# Determination of the biaxial strain in the (001) plane that yields a target net spin moment per atom in Y2Ru2O7 (Fd-3m)

This study seeks the biaxial strain in the (001) plane that brings the net spin moment per atom of Y2Ru2O7 (Fd-3m) to 0.152 μB, within 0.030 μB, by means of optPBE-vdW calculations with VASP. All calculations were performed on structures previously relaxed at the r2SCAN level. In the present work, only the settings -3, -2, -1 and 0 % were accessible to calculation.

We begin at 0 %, which gives 0.251 μB.

A result that is too high at the outermost setting leaves only one direction open. The subsequent run therefore used -2 %, for which the value was 0.075 μB.

A linear estimate from the last two runs gives about -1.1 %. The nearest setting that can be used is -1 %, yielding 0.076 μB.

The target of 0.152 μB lies between the results for -1 % and 0 %, which are neighbouring settings, but neither result falls within the tolerance. The closer of the two is -1 %, at 0.076 μB. Linear interpolation between them reaches the target at approximately -0.6 %.